For MoTe2 (P6_3/mmc), the biaxial strain in the (0001) plane is to be found at which the mean nearest-neighbour distance equals 2.7384 Å to within 0.0010 Å. The question is answered by calculations with rev-vdW-DF2, using VASP. No settings other than -0.75, 0, +0.75 and +1.5 % were considered in the calculations.

At +1.5 %, the first run yields 2.7416 Å. The next run used +0.75 %, which gave 2.7363 Å. This setting was chosen on the side indicated by physics, since stretching a crystal usually moves its atoms apart and the preceding value was too high. Although 2.7384 Å is bracketed by the results for +0.75 % and +1.5 %, which are neighbouring settings, neither result is close enough to it. No finer setting is available. The best result is 2.7363 Å, for +0.75 %, and linear interpolation puts the target at about +1.05 %.